A crystal with a wanted Young's modulus among crystals of three elements

The task is to find, among 11 crystals of three elements, a crystal whose Young's modulus is 181.51 GPa within 20.00 GPa. Each candidate is computed in turn with rVV10 in Quantum ESPRESSO.

From earlier calculations we already have the mean nearest-neighbour distance for every candidate:

```
candidate              mean nearest-neighbour distance (Å)
Li2CdGe (Heusler)                                   2.7989
AlB5N6 (P-62m)                                      1.4953
SrCaTe2 (P4/mmm)                                    3.2835
Al5BN6 (P-62m)                                      1.7014
Ti3TaC4 (Pm-3m)                                     2.1987
HfPtSi (half-Heusler)                               2.6636
MgCdO2 (P4/mmm)                                     2.2958
SrCaS2 (P4/mmm)                                     2.9448
Li2CdSi (Heusler)                                   2.7637
Sc2Ge2Te5 (P-3m1)                                   2.9585
TaMo3C4 (Pm-3m)                                     2.2128
```

For crystals of three elements, a larger mean nearest-neighbour distance mostly goes with a lower Young's modulus, as earlier results show. We use this to choose.

To start, we take TaMo3C4, which gives 420.25 GPa. To bring the result down, the search picks a crystal with a larger mean nearest-neighbour distance: Sc2Ge2Te5 (2.9585 Å). It gives 52.87 GPa. A straight line through the last two results puts the target at a mean nearest-neighbour distance of about 2.6974 Å. Of the remaining candidates, HfPtSi (2.6636 Å) comes nearest and gives 156.47 GPa. As the value falls short of the target, the next candidate should have a smaller mean nearest-neighbour distance. This is MgCdO2, at 2.2958 Å, which gives 170.42 GPa. Since this crystal meets the target, the search is complete after four runs.